### Screening of crystals of three elements by longitudinal speed of sound

This search looked among 13 crystals of three elements for one with a longitudinal speed of sound of 5.964 km/s, within 0.200 km/s, calculating one candidate after another with PET-MAD-S 1.6 in UPET. Values of the volume per atom from earlier calculations are given below for all candidates.

| candidate | structure | volume per atom (Å³) |
|---|---|---|
| Si3Pb3N8 | R3 | 13.0 |
| HfNbN2 | P-6m2 | 11.1 |
| GaAlSb2 | P3m1 | 29.2 |
| SiGeSn2 | R3m | 28.2 |
| TaSF2 | P4/mmm | 19.3 |
| Zn7Se3S4 | R3m | 20.9 |
| YSc2P3 | P4/mmm | 20.3 |
| Si3PbC4 | Pmm2 | 12.1 |
| HgPbSe2 | P4/mmm | 26.8 |
| HfTaAl4 | F-43m | 16.1 |
| ZnGeSe2 | R-3m | 20.5 |
| CdAg2Au | P-3m1 | 18.2 |
| Cd2P2O7 | C2/m | 12.5 |

Earlier results for crystals of three elements showed that those with a larger volume per atom mostly had a lower longitudinal speed of sound. This guided the choice of candidates.

The calculation for Zn7Se3S4, taken first, gave 4.888 km/s.

Too low, so the search moved to a smaller volume per atom, choosing HfTaAl4 at 16.1 Å³. It gave 5.898 km/s.

This one fell within the tolerance and was taken as the result of the search for 5.964 km/s.